For CuAsF4 (Cmmm), the lattice parameter c should come to 3.378 Å, within 0.002 Å, and the task is to find the pressure that does this. Calculations are made with PBEsol in VASP. The calculations can be set up at 0, 3, 6 and 9 GPa, and at no other settings.

Starting at 6 GPa, the calculation gives 3.354 Å. Too low so far. Since a single run gives no direction, a second one follows at 0 GPa, with 3.333 Å.

The last step went the wrong way, so the next run is at 9 GPa, on the other side. It gives 3.379 Å. The target of 3.378 Å is now met within the tolerance, so the search ends after three runs.